The aim is to find the share of Ge replaced by C at which the mean nearest-neighbour distance of SiGe4Sn3 (P3m1) reaches 2.5162 Å, within 0.0300 Å. Calculations with LDA in SIESTA 5.4.2 are used to answer this. At settings other than 0, 25, 50, 75 and 100 %, no runs could be done.

A first run at 25 % results in 2.4071 Å.

Too low so far, and with only one run the direction is not known. A second run at 75 % gives 2.0329 Å.

From a straight line through the last two runs, the target should be reached near 10 %. The run at 0 %, the nearest available setting, gives 2.5326 Å.

This meets the target within the tolerance, which ended the search.